# Adjustment of strain along [0001] under uniaxial stress to reach a set uniaxial stress for Si2GeN4 (R3m)

This search determined the strain along [0001] under uniaxial stress at which the uniaxial stress of Si2GeN4 (R3m) equalled -6.188 GPa within 1.000 GPa, using GFN1-xTB in tblite 0.8.0. At no setting other than -3, -1.5, +1.5 and +3 % was a run possible.

Starting at -3 %, the calculation returned -12.609 GPa. The result up to this point was too low. Because more stretching needs more tensile stress, the setting was changed to +1.5 %. This gave 5.842 GPa. From the last two runs, a linear estimate placed the target at roughly -1.4 %. The nearest setting available was -1.5 %, which gave -6.175 GPa. The result lay within the tolerance around the target of -6.188 GPa, so no further run was made.